# Screening crystals that contain niobium by elastic constant C44

Goal: find, among 10 crystals that contain niobium, a crystal whose elastic constant C44 is within 6 GPa of 42 GPa. The elastic constant C44 of each candidate is calculated separately with PET-OMat-S in UPET 0.3.1.

For each candidate, the formation energy is known from earlier calculations:

| candidate | formation energy (eV/atom) |
|---|---|
| TaNbTe8 (P422) | -0.2994 |
| Nb2GaC (P6_3/mmc) | -0.5524 |
| Nb3Co7W3 (R3m) | -0.1015 |
| Hf3NbC4 (R-3m) | -0.9047 |
| TaNbC2 (P4/mmm) | -0.5826 |
| NbMo2 (cubic Laves) | 0.1152 |
| Ta2Nb3N5 (P-6m2) | -1.1731 |
| Nb2Mo3 (R-3m) | -0.0936 |
| NbMoN2 (P6_3/mmc) | -0.7918 |
| TaNbAl10 (P312) | -0.1951 |

Within crystals that contain niobium, earlier results link a higher formation energy to a lower elastic constant C44 in most cases. Candidates are chosen with this in mind. First, Nb2GaC is calculated. Its elastic constant C44 is 125 GPa. That is too high, so a crystal with a higher formation energy comes next: Nb2Mo3, with a formation energy of -0.0936 eV/atom. It gives 95 GPa. The result exceeds the target. Moving to a higher formation energy, we take NbMo2 (0.1152 eV/atom), which gives 40 GPa. This crystal meets the target of 42 GPa, and the search stops here.